Here we're looking for the biaxial strain in the (001) plane that gives NbP (I4_1md) a volume per atom of 15.81 Å³, within 0.02 Å³. The calculations are done with PBEsol in the unnamed plane-wave code. We can only run it at 0, +0.75, +1.5 and +2.25 %, so those are the settings to pick from.

Starting at 0 %, we get 15.56 Å³.

So far the result is too low. The physics helps here: stretching a crystal usually gives it more volume. Following that, we pick +1.5 %, which comes out at 15.81 Å³. That lands inside the tolerance around the target of 15.81 Å³, so we stop.